We set out to find which pressure gives WMoTe4 (P-6m2) a lattice parameter a of 3.4634 Å, within 0.0040 Å, by calculating with r2SCAN+rVV10 in VASP 6.6.1. Only certain settings are open to the calculations here, namely 0, 1.5, 3, 4.5 and 6 GPa.

The first run, at 4.5 GPa, gives 3.4799 Å. At this point the value is too high. It is well established that pressure usually shortens the lattice parameters, so 6 GPa is the sensible next step. It gives 3.4609 Å. That lies within the tolerance, and no further runs are needed.